The question is which of 10 crystals of space group Amm2 that contain arsenic has a lattice parameter c of 11.63 Å to within 0.07 Å. The lattice parameter c is obtained candidate by candidate from PBEsol calculations in SIESTA.

What we know beforehand is the mean atomic mass of every candidate, listed here:

```
candidate       mean atomic mass (u)
Al2In4B2Sb7As                   91.4
Al2In4B2Sb3As5                  79.7
Ga4As2PN                        59.2
GaIn3Sb3As                     106.8
Au2PbAsP                       141.4
Al4SbAs3                        56.8
Al2In4B2SbAs7                   73.8
Ga4SbAs3                        78.2
In4SbAs3                       100.7
GaIn3AsN3                       66.4
```

Among crystals of space group Amm2 that contain arsenic, a higher mean atomic mass has mostly gone together with a larger lattice parameter c in earlier results. This trend, which we apply only within crystals of space group Amm2 that contain arsenic, guides our choice.

Beginning with Al2In4B2Sb3As5, we find a lattice parameter c of 12.00 Å.

The value is too high. A lower mean atomic mass should help, so we take GaIn3AsN3, whose mean atomic mass is 66.4 u, and obtain 10.42 Å.

A straight line through the last two results puts the target at a mean atomic mass of about 76.6 u. Of the candidates left, Ga4SbAs3 comes nearest with 78.2 u, and it gives 11.65 Å.

This crystal satisfies the target of 11.63 Å, which ends the search.